## Selecting one of the crystals that contain aluminium by its effective hole mass

This experiment searches 14 crystals that contain aluminium for an effective hole mass of 1.50 mₑ, allowing 0.05 mₑ either way. Each candidate is calculated separately with r2SCAN+D4, using the unnamed plane-wave code. Earlier calculations give the band gap for every candidate, as the following table shows.

```
candidate    structure  band gap (eV)
MgAlGaSe4          I-4            3.0
Al2GaSbAs2        P3m1            0.4
AlGaO3             R32            5.0
AlGa4InN6           R3            2.2
AlIn3O6             Cm            1.8
Al4TeSe2S         P3m1            1.1
Na2Al3AgO6        C2/m            2.9
AlGaTeSe          P3m1            1.2
AlGa2AsP2         P3m1            1.6
Al2Ga3SbAs4        R3m            0.5
Al4GaAsP4          R3m            1.7
GaAlSb2         Pmn2_1            1.1
AlAgSiTe4          I-4            1.4
Al2SeS           P-6m2            1.6
```

For crystals that contain aluminium, earlier results suggest that the band gap and the effective hole mass mostly rise together. Candidates with a larger band gap are therefore expected to have a larger effective hole mass. We start with Al4GaAsP4. Its effective hole mass comes out as 0.35 mₑ. Since the value is too low, the next crystal should have a larger band gap. The choice is AlGaO3, at 5.0 eV, and it yields 1.53 mₑ. The deviation is within the tolerance. The crystal sought has therefore been found after two runs.